Determination of the biaxial strain in the (001) plane that sets the maximum atomic spin moment of FeHSe2 (Pnnm)

Calculations with PW91 in SIESTA 5.4.2 determine which biaxial strain in the (001) plane brings the maximum atomic spin moment of FeHSe2 (Pnnm) to 0.97 μB, within 0.02 μB. The structures used here come from a prior relaxation with PBEsol. Only the settings 0, +0.8, +1.6 and +2.4 % are accessible to the calculations.

Starting point: 0 %, with a result of 0.83 μB.

Because the starting setting lies at the edge of the range and its result is too low, the remaining settings all lie on one side. Of these, +0.8 % is run next and yields 0.86 μB.

The direction was right, the step too short. A run at +2.4 % gives 1.04 μB.

By a linear estimate through the last two points, the target lies at about +1.78 %. The next run uses +1.6 % and yields 0.92 μB.

The search stops here without success. 0.97 μB falls between the results for +1.6 % and +2.4 %, which are adjacent settings, and neither comes within the tolerance. The nearest value, 0.92 μB, belongs to +1.6 %. Interpolating linearly gives about +1.93 % for the target.